## A search among films with (110) faces for a wanted electron affinity

There are 12 films with (110) faces to choose from. The aim is an electron affinity of 3.167 eV, within 0.100 eV. Candidates are calculated one after the other with PBE+D3(BJ) in CP2K.

We begin with known results. Earlier calculations provide the band gap of each candidate, as listed below.

```json
[
  {"candidate": "SiC(110)", "crystal structure": "zinc blende", "film": "7.7 Å, H-capped", "band gap (eV)": 2.25},
  {"candidate": "RbKIBr(110)", "crystal structure": "P4/mmm", "film": "3.5 Å", "band gap (eV)": 4.03},
  {"candidate": "GaP(110)", "crystal structure": "–", "film": "10 Å, P at the surface", "band gap (eV)": 0.99},
  {"candidate": "ZnCdTeS(110)", "crystal structure": "–", "film": "9 Å, S at the surface", "band gap (eV)": 1.07},
  {"candidate": "LiCl(110)", "crystal structure": "rock salt", "film": "7.2 Å", "band gap (eV)": 5.12},
  {"candidate": "LiGaO2(110)", "crystal structure": "P4/mmm", "film": "4.2 Å", "band gap (eV)": 1.20},
  {"candidate": "CaHF(110)", "crystal structure": "half-Heusler", "film": "7.6 Å", "band gap (eV)": 4.38},
  {"candidate": "InAs(110)", "crystal structure": "zinc blende", "film": "6.5 Å", "band gap (eV)": 0.50},
  {"candidate": "Ga5As2P3(110)", "crystal structure": "–", "film": "10 Å, As at the surface", "band gap (eV)": 0.80},
  {"candidate": "CuI(110)", "crystal structure": "zinc blende", "film": "8.4 Å", "band gap (eV)": 1.73},
  {"candidate": "Hg2TeSe(110)", "crystal structure": "Pmc2_1", "film": "7.8 Å", "band gap (eV)": 0.66},
  {"candidate": "GeSn(110)", "crystal structure": "zinc blende", "film": "10.8 Å, H-capped", "band gap (eV)": 0.48}
]
```

Earlier results suggest a rule that holds for films with (110) faces. Where the band gap is larger, the electron affinity is mostly smaller. We follow this rule in choosing candidates.

The starting candidate is CaHF(110). The value obtained is 0.673 eV.

The result lies below the target. We therefore turn to a crystal with a smaller band gap: LiGaO2(110), at 1.20 eV. Its value is 4.677 eV.

The last two results define a straight line. It reaches the target at a band gap of about 2.40 eV. Among those left, SiC(110) is closest, at 2.25 eV, and gives 2.865 eV.

A straight line through the last two results puts the target at a band gap of about 2.08 eV. Of the remaining candidates, CuI(110) comes nearest, at 1.73 eV. It gives 2.955 eV.

The search ends here without a match. The results so far, together with the rule that guided the search, place the wanted crystal at a band gap between 1.20 eV and 1.73 eV. None of the untried candidates lies in that range. The closest result was that of CuI(110), at 2.955 eV.